## Reaching a target basal-plane lattice thermal conductivity at 300 K in Al2InAs2P (P3m1) by adjusting the strain along [1-100] under uniaxial stress

The question here is at which strain along [1-100] under uniaxial stress the basal-plane lattice thermal conductivity at 300 K of Al2InAs2P (P3m1) reaches 20.25 W/(m K), within 0.05 W/(m K). We answer it with PBEsol calculations in VASP. The available settings are limited to -2.25, -1.5, -0.75 and 0 %.

At -2.25 %, the first calculation yields 19.52 W/(m K).

The first run already used a setting at one end of the range, and its result came out too low. That leaves only the settings on one side, so the next run uses -1.5 %, which gives 19.94 W/(m K).

The last two runs, joined by a straight line, put the target at roughly -0.95 %. At -0.75 %, the closest setting to that, the result is 20.25 W/(m K).

This is close enough to the target, and no further runs are needed.